The question was at which share of Pd replaced by Au the volume per atom of PdPt4 (R-3m) reached 15.802 Å³, within 0.030 Å³. We answered it with SevenNet-l3i5 calculations in SevenNet. The available settings were 0, 33.3, 66.7 and 100 %. No others could be used.

A first run at 0 % came out at 15.652 Å³. The first run had used the setting at one end of the range. Its result was too low. Only settings on one side were left. The next was 66.7 %. It gave 16.000 Å³. Fitting a straight line to the last two points gave about 29 %. At 33.3 %, the nearest available setting, the value was 15.813 Å³. That fell within the tolerance. No further run was needed.